Among 9 crystals that contain selenium, we look for one whose maximum zone-centre phonon frequency without LO shift equals 153.2 cm⁻¹ to within 6.0 cm⁻¹. The maximum zone-centre phonon frequency without LO shift is calculated with WC in SIESTA, one candidate after another. Before starting, we list the mean nearest-neighbour distance of each candidate, which is known from earlier calculations.

\begin{tabular}{lrr}
\hline
candidate & structure & mean nearest-neighbour distance (Å) \\
\hline
BaCa2PbSe & P4/mmm & 3.03 \\
Pb4TeSe2S & Pmm2 & 3.03 \\
GaCuSe2 & I-42d & 2.42 \\
HgPbTeSe & Pmm2 & 2.80 \\
ZnPbTeSe & P3m1 & 2.66 \\
Sn4TeSe2S & Pmm2 & 2.93 \\
Zn3Cd2Se2S3 & R3m & 2.42 \\
VCu3Se4 & P-43m & 2.38 \\
Ge4TeSe2S & Pmm2 & 2.69 \\
\hline
\end{tabular}

Our choice is guided by earlier results for crystals that contain selenium, in which a larger mean nearest-neighbour distance mostly went along with a lower maximum zone-centre phonon frequency without LO shift. Beginning with ZnPbTeSe, we find a maximum zone-centre phonon frequency without LO shift of 204.8 cm⁻¹. As the last result is too high, we pick HgPbTeSe, whose mean nearest-neighbour distance of 2.80 Å is larger, and find 154.5 cm⁻¹. The result lies close enough to the target of 153.2 cm⁻¹, and this crystal is therefore the one sought.